Finding the isotropic strain that gives ZnAu (CsCl type) a target volume per atom

Goal: a volume per atom of 15.8 Å³ (tolerance 0.1 Å³) for ZnAu (CsCl type), by adjusting the isotropic strain. Method: PBEsol in the unnamed code. The available settings are limited to -3, -2.5, -2, -0.5, 0, +0.5, +1, +2, +2.5 and +3 %, and I have no runs at any other value.

At 0 %, the first result was 15.3 Å³. At this point the result is too low. I know that a stretched lattice has more volume per atom, so the next setting to try is +0.5 %. It gave 15.5 Å³. A straight line through the last two runs reaches the target at about +1.25 %. The nearest available setting is +1 %, which gave 15.8 Å³. The result lies within the tolerance of the target, so no further runs are needed.